**Searching films with (100) faces for a target electron affinity**

The aim is to find, among 11 films with (100) faces, one whose electron affinity is 5.17 eV to within 0.05 eV. Each candidate is calculated in turn with LDA, using PySCF. The geometries come from an earlier relaxation with r2SCAN. For each candidate, the band gap from earlier calculations is as follows.

\begin{tabular}{lrrr}
\hline
candidate & crystal structure & film & band gap (eV) \\
\hline
Ag3PSe4(100) & Pmn2\_1 & 3.9 Å & 1.09 \\
Si3Sn(100) & Pmn2\_1 & 4.0 Å, H-capped & 2.03 \\
SnPb2Se3(100) & I4/mmm & 4.3 Å & 1.24 \\
Al5As3P2(100) & I-4m2 & 5.9 Å & 0.32 \\
Pb7SeS6(100) & C2/m & 8.6 Å & 0.55 \\
Ag2S(100) & P4\_32\_12 & 4.5 Å & 0.43 \\
Cd2SeS(100) & P4/nmm & 8.0 Å & 0.62 \\
Pb5SeS4(100) & C2/m & 18.5 Å & 0.54 \\
ZrBN2Cl(100) & I-4m2 & 7.8 Å & 2.24 \\
B3Sb2As(100) & Imm2 & 7.2 Å & 0.43 \\
Pb2SeS(100) & P4/nmm & 8.5 Å & 1.03 \\
\hline
\end{tabular}

Past results for films with (100) faces point the way: a larger band gap has mostly come with a smaller electron affinity, and the choice follows from that. To start, we calculate SnPb2Se3(100) and get 3.78 eV. That is too low, so a crystal with a smaller band gap is next: Al5As3P2(100), whose band gap is 0.32 eV. It gives 5.17 eV. The calculation for Al5As3P2(100) gives 5.17 eV and meets the target. The search took two runs.